**Sifting through crystals of three elements in pursuit of a given density**

The task is to find, among 12 crystals of three elements, one with a density of 7.9 g/cm³, give or take 0.1 g/cm³. Candidates are calculated one by one with Stillinger-Weber in LAMMPS.

For every candidate, the mean atomic mass is known in advance:

| candidate | structure | mean atomic mass (u) |
|---|---|---|
| Hg3Te2S | P3m1 | 148 |
| Cd6TeS5 | C2 | 80 |
| Zn2Cd3Te5 | R3m | 111 |
| Cd8Se3S5 | P3m1 | 81 |
| Zn8TeSe7 | R3m | 75 |
| ZnCdSe2 | I-42d | 84 |
| ZnCd5Se6 | P3m1 | 92 |
| Hg8Se3S5 | P3m1 | 125 |
| Zn5Cd3S8 | Cm | 58 |
| Cd4SeS3 | R3m | 78 |
| CdZnS2 | Ima2 | 60 |
| Hg3SeS2 | R3 | 124 |

The choice is guided by what earlier results show for crystals of three elements: those with a higher mean atomic mass mostly also have a higher density.

For Cd6TeS5, the first crystal calculated, the density is 5.1 g/cm³. That is too low, so the next candidate should have a higher mean atomic mass: Hg3Te2S, with 148 u. It gives 8.1 g/cm³. To bring the value down, the next choice has a lower mean atomic mass: Hg3SeS2, at 124 u, giving 7.9 g/cm³. This crystal is the one the search set out to find.